Here there are 14 crystals that contain aluminium, and the goal is the one whose minimum direct gap comes to 7.52 eV, within 0.20 eV. Each candidate is calculated separately with HSE06+D3(BJ)-ATM, using the unnamed plane-wave code. Before any of this, the structures had been relaxed with a different method, PBEsol.

Each candidate's mean atomic mass is already available, as listed here:

| candidate | structure | mean atomic mass (u) |
|---|---|---|
| AlGa2In3P6 | C222 | 58.1 |
| SrHfAl2O6 | P4/mmm | 41.6 |
| Al2O3 | Pbcn | 20.4 |
| AlIn2Sb3 | Imm2 | 103.7 |
| Al3Ga2InN6 | Cm | 34.9 |
| Sc5AlN6 | P-6m2 | 28.0 |
| YAl3Ga2N6 | Cm | 32.8 |
| Y2Al5GaN8 | P4/mmm | 30.9 |
| SrTiAl2O6 | P4/mmm | 28.5 |
| AlB5N6 | P3m1 | 13.8 |
| AlGa5N6 | P3m1 | 38.3 |
| ScZnAlO4 | R3m | 28.8 |
| Y6AlInN8 | C2/m | 49.2 |
| ScAl2Ga3N6 | P3m1 | 32.7 |

We lean on earlier results for crystals that contain aluminium here, which show that those with a higher mean atomic mass mostly have a smaller minimum direct gap.

Beginning with YAl3Ga2N6, we get a minimum direct gap of 3.93 eV. We're below the target, so we pick Al2O3, whose mean atomic mass of 20.4 u is lower. That gives 7.41 eV. So the search stops here, since this crystal is the one we were after, found after two runs.